Among 12 crystals that contain iridium, I looked for one with a mean nearest-neighbour distance of 2.679 Å, within 0.010 Å, calculating the mean nearest-neighbour distance with r2SCAN in the unnamed code for one candidate at a time.

Each candidate's mean atomic mass, known in advance, is given below:

```
candidate        structure  mean atomic mass (u)
BaNiIr2                R3m                 145.1
Nb3Ir                Pm-3n                 117.7
PtIr2RuSi8            Pmm2                  75.4
Ir2W           cubic Laves                 189.4
In3Ir2               P-3m1                 145.8
Ta4Fe2IrOs            R-3m                 152.2
Ti4CoNi2IrSi4           Pm                  56.0
V2Ir3Ru3              R-3m                 122.7
IrRu5                  R32                 116.3
Al4CuIr5            P4/mmm                 113.3
PtIr3                P-6m2                 192.9
IrO2              I4_1/amd                  74.7
```

To choose the next candidate, I relied on earlier results for crystals that contain iridium: those with a higher mean atomic mass mostly show a larger mean nearest-neighbour distance.

Starting with Ta4Fe2IrOs, I obtained a mean nearest-neighbour distance of 2.702 Å.

That is too high, so I took a crystal with a lower mean atomic mass next: In3Ir2, with a mean atomic mass of 145.8 u. It gave 2.726 Å.

The value for In3Ir2 departed from the target rather than approaching it. The mean atomic mass therefore cannot be all that matters, but the search continued. As the value was too high, I moved to V2Ir3Ru3, whose mean atomic mass of 122.7 u is lower. It gave 2.679 Å.

The search can stop here, as this crystal matches the target value, 2.679 Å.